Here the aim was a band gap of 2.4 eV, within 0.1 eV, among 11 crystals with the zinc-blende structure. Each candidate was calculated in turn at the PBE0 level in PySCF 2.15.1. Each structure had been relaxed with PBEsol before the present calculations. The mean atomic mass of each candidate is already known and listed below.

```
candidate	mean atomic mass (u)
AuBr	138
CuBr	72
GaN	42
BN	12
BAs	43
MgTe	76
AlN	20
AgBr	94
ZnTe	96
CuI	95
ScN	29
```

Guided by earlier results for crystals with the zinc-blende structure, candidates were chosen on the basis that a higher mean atomic mass mostly goes with a smaller band gap among them.

The first candidate, BAs, gives a band gap of 2.6 eV.

With the value above the target, we turned to CuBr, whose mean atomic mass is higher at 72 u, giving 2.4 eV.

This crystal is therefore the one sought, and the search ended after two runs.